### Selecting one of the crystals that contain tin by mean nearest-neighbour distance

Among 12 crystals that contain tin, I searched for one with a mean nearest-neighbour distance within 0.05 Å of 3.14 Å, calculating the candidates one at a time with PET-OMat-S+D3(BJ) in UPET 0.3.1.

The known mean atomic mass of the candidates is as follows.

```
candidate                  mean atomic mass (u)
Rb2SrSnIBr5 (Pmmm)                         90.4
ZnSnAs2 (I-42d)                            83.5
MgSn2O3 (C2/m)                             51.6
Sn2SeS3 (P3m1)                             68.8
ZrSn3Se5S3 (Pm)                            78.2
CoCu2SnS4 (Fmm2)                           54.1
Si3GeSn2C4 (P1)                            44.2
Sn2Se3S (Cm)                               84.4
SiSnC2 (P6_3mc)                            42.7
SnSeS (P1)                                 76.6
CsSnI3 (cubic perovskite)                 126.5
Ba4Sn5PbO15 (P4/mmm)                       63.6
```

Among crystals that contain tin, earlier results show that those with a higher mean atomic mass mostly have a larger mean nearest-neighbour distance. I used this to guide the choice.

I started with ZrSn3Se5S3, which gives 2.63 Å.

Since the result is too low, the next candidate has a higher mean atomic mass. I chose Rb2SrSnIBr5 (90.4 u), which gives 3.16 Å.

This meets the target: Rb2SrSnIBr5 gives 3.16 Å, after two runs in all.